Finding which of the crystals of space group Cmm2 that contain oxygen reach a wanted density

Among 10 crystals of space group Cmm2 that contain oxygen, a crystal with a density of 7.05 g/cm³ is sought, with a tolerance of 0.10 g/cm³. Each candidate is calculated in turn, using MACE-MPA-0 in MACE. The table below gives the known mean atomic mass for every candidate.

| candidate | mean atomic mass (u) |
|---|---|
| Hf2VRuO8 | 53.1 |
| Ti2Sn3O10 | 40.8 |
| Ba2SrTi3O9 | 43.3 |
| Hf2GeSnO8 | 56.4 |
| Hf2SiSnO8 | 52.6 |
| Zr2GeSnO8 | 41.8 |
| Ti2GeSnO8 | 34.6 |
| Zr2TiGeO8 | 35.9 |
| NbIr2RuO8 | 58.9 |
| ZrWGe2O8 | 45.7 |

Earlier results for crystals of space group Cmm2 that contain oxygen point to a relation between mean atomic mass and density. A higher mean atomic mass mostly comes with a higher density. The search is guided by this relation.

The first candidate, NbIr2RuO8, gives 8.58 g/cm³. Since the result lies above the target, a crystal with a lower mean atomic mass is taken next: ZrWGe2O8, at 45.7 u, which gives 6.76 g/cm³. Being below the target, this calls for a candidate with a higher mean atomic mass. Hf2SiSnO8, at 52.6 u, gives 7.69 g/cm³. The search closes here without a result. The rule that guided it, applied to the values obtained, calls for a mean atomic mass from 45.7 u to 52.6 u. No untried candidate lies in that range. Of the crystals computed, ZrWGe2O8 came closest, with 6.76 g/cm³.